**Searching among crystals of two elements for a target Debye temperature**

Using PBEsol in the unnamed code, we calculate the Debye temperature of 14 crystals of two elements one at a time until one comes to 451.2 K, within 10.0 K.

We already have the volume per atom for each candidate from previous calculations:

| candidate | volume per atom (Å³) |
|---|---|
| Si7Sn (Pm) | 21.55 |
| TaMo2 (P4/mmm) | 15.99 |
| V2Mo (cubic Laves) | 13.87 |
| Ta6C5 (C2/m) | 11.80 |
| ThAu (Cmcm) | 25.12 |
| Ti4Al3 (P6/mmm) | 15.90 |
| Ta3Pt (Pm-3n) | 16.93 |
| HfO2 (Pa-3) | 11.36 |
| Ag3Pt (Pmmm) | 16.11 |
| SiSn (zinc blende) | 26.96 |
| Co2W (cubic Laves) | 11.62 |
| CdS (wurtzite) | 24.71 |
| ThBi2 (P4/nmm) | 30.97 |
| ZrAg (P4/mmm) | 18.93 |

For crystals of two elements, previous results suggest that the Debye temperature is mostly lower where the volume per atom is larger. The choice is guided by this.

We calculate Ta6C5 first and obtain 518.0 K. The result lies above the target. We therefore move to V2Mo, with a larger volume per atom of 13.87 Å³, and obtain 445.8 K. That matches 451.2 K within the tolerance, so this crystal is the one sought, found after two runs.